**The band gap of GaS (single layer) as a function of share of S replaced by Se**

At what share of S replaced by Se is the band gap of GaS (single layer) equal to 2.101 eV, within 0.010 eV? We settle this with PBEsol calculations in VASP. Only the settings 0, 12.5, 62.5, 75 and 100 % can actually be computed here.

Our first calculation is at 12.5 %, and it gives 2.444 eV.

The value is too high, and one run alone does not show the direction, so we add a run at 75 %. Result: 2.135 eV.

Closer, but short of the target, so the next run is at 100 %, a bit further. Result: 2.069 eV.

Neither 75 % nor 100 % gives a result within the tolerance, although the target of 2.101 eV lies between them. Of the two, 100 % comes closest with 2.069 eV. Drawing a straight line between the two results, we would reach the target at about 88 %.